**Finding the share of S replaced by Se that gives AlInS3 (R32) a chosen volume per atom**

The task is to find the share of S replaced by Se at which the volume per atom of AlInS3 (R32) reaches 19.320 Å³, within 0.200 Å³. Calculations with PBEsol in GPAW answer it. Only 0, 16.7, 50, 83.3 and 100 % can be used. Other settings are not available for runs.

The opening run uses 50 %. It yields 21.114 Å³. The value is too high. With only one run, the right direction is unclear. The second run, at 83.3 %, gives 22.222 Å³. The change made things worse. A run on the opposite side, at 16.7 %, gives 20.009 Å³. The target is still ahead in the same direction. The next setting is 0 %. It yields 19.452 Å³. The target is met. The search ends here, after four runs.